Which of 11 crystals of space group C2 reaches a volume per atom of 27.723 Å³, within 0.700 Å³? To answer this, I computed the volume per atom of one candidate at a time with PBE in VASP.

The table below gives the known mean atomic mass of every candidate.

| candidate | mean atomic mass (u) |
|---|---|
| Ga4In4Sb3As3P2 | 86.9 |
| Mg2Se3C2O3 | 35.8 |
| LuYTa2O8 | 62.8 |
| Na4SiCO6 | 19.0 |
| CdHg2Te3 | 149.4 |
| Si3CO8 | 18.7 |
| Al2GaInSb2As2 | 79.0 |
| CdGe2SnO7 | 44.4 |
| Al7InAs2P6 | 40.0 |
| AlGaIn2Te2S2 | 80.7 |
| Mn3Cr3P2 | 47.8 |

For crystals of space group C2, previous results indicate that the volume per atom is mostly larger when the mean atomic mass is higher. This guided my selection.

My first calculation was for Al7InAs2P6, giving 22.107 Å³. The result lies below the target, which calls for a higher mean atomic mass. I took LuYTa2O8, at 62.8 u, and its calculation gave 12.264 Å³. For LuYTa2O8 the value moved away from the target rather than toward it. The mean atomic mass therefore does not account for everything, but I kept using it as a guide. Since the result is below the target, the next candidate was CdHg2Te3, with a higher mean atomic mass of 149.4 u. This gave 34.123 Å³. The result lies above the target, which calls for a lower mean atomic mass. I took Ga4In4Sb3As3P2, at 86.9 u, and its calculation gave 28.108 Å³. I find that Ga4In4Sb3As3P2 satisfies the target with 28.108 Å³, reached after four runs in total.